# Screening films with (110) faces by surface energy

This search covers 13 films with (110) faces. The goal is a surface energy of 0.70 J/m², within 0.05 J/m². Each candidate is calculated in turn with r2SCAN+D4 in the unnamed plane-wave code. Each candidate has a known mean nearest-neighbour distance from previous calculations. The table shows these values.

| candidate | crystal structure | film | mean nearest-neighbour distance (Å) |
|---|---|---|---|
| GaSb(110) | zinc blende | 11.0 Å | 2.6314 |
| CdTe(110) | zinc blende | 9.4 Å | 2.7820 |
| CdSiBi2(110) | I-42d | 11.5 Å | 2.7168 |
| BeTe(110) | zinc blende | 13.9 Å | 2.4088 |
| Cd2SeS(110) | I-42d | 8.4 Å | 2.5168 |
| ZnTe(110) | zinc blende | 10.9 Å | 2.5997 |
| ThSiO4(110) | I4_1/amd | 10.1 Å | 1.7520 |
| Ag2O3(110) | Fdd2 | 16.2 Å | 1.9808 |
| AgGaS2(110) | I-42d | 4.1 Å | 2.2659 |
| ZnCdO2(110) | P4/mmm | 9.0 Å | 2.1598 |
| MgF2(110) | rutile | 16.4 Å | 1.9526 |
| In(110) | fcc | 9.8 Å | 3.2051 |
| MgO(110) | rock salt | 9.0 Å | 2.0251 |

Among films with (110) faces, a larger mean nearest-neighbour distance usually goes with a lower surface energy. The search uses this to pick the next candidate. First, Ag2O3(110) is calculated. It gives 1.77 J/m². The value exceeds the target. The search moves to a larger mean nearest-neighbour distance. GaSb(110) has 2.6314 Å and gives 0.68 J/m². The search is complete after two runs. This crystal meets the target.